**Searching among crystals of three elements for a wanted volume per atom**

There are 12 crystals of three elements to choose from. The target is a volume per atom of 25.84 Å³, with a tolerance of 0.60 Å³. The candidates are calculated one after another with CHGNet 0.3.0 in the chgnet package.

For all candidates, the mean atomic mass is already available. The following table lists it.

| candidate | mean atomic mass (u) |
|---|---|
| Ga3SbAs2 (I-4m2) | 80.13 |
| CdNiO2 (R-3m) | 50.78 |
| FeCo2Pt (P2/m) | 92.20 |
| LiNbO2 (P6_3/mmc) | 32.96 |
| Cs4Ge3S3 (Fmm2) | 84.57 |
| La2Ti2O7 (Fd-3m) | 44.14 |
| Ce2ZrO6 (I4/mmm) | 51.94 |
| Y3MnB7 (Cmcm) | 36.12 |
| ZrSi3O8 (Pm) | 25.29 |
| TiRh2W (P4/mmm) | 109.38 |
| MgCu3O4 (P-43m) | 34.87 |
| Si2Ge9Sn (P3m1) | 69.05 |

Among crystals of three elements, a higher mean atomic mass mostly goes with a larger volume per atom. This is known from earlier results. It helps us choose the next candidate.

The first crystal to be calculated is La2Ti2O7. It gives 13.10 Å³. This result is too low. So the next candidate should have a higher mean atomic mass. I chose Cs4Ge3S3, with a mean atomic mass of 84.57 u. It gives 36.63 Å³. Following a linear estimate, the target should lie at a mean atomic mass of about 66.03 u. No remaining crystal is closer to this than Si2Ge9Sn, at 69.05 u. Its result is 24.09 Å³. I drew a straight line through the last two results. It meets the target at a mean atomic mass of roughly 71.22 u. Ga3SbAs2 is nearest to this, with 80.13 u, and gives 25.69 Å³. The target of 25.84 Å³ is met within the tolerance. The search over crystals took four runs.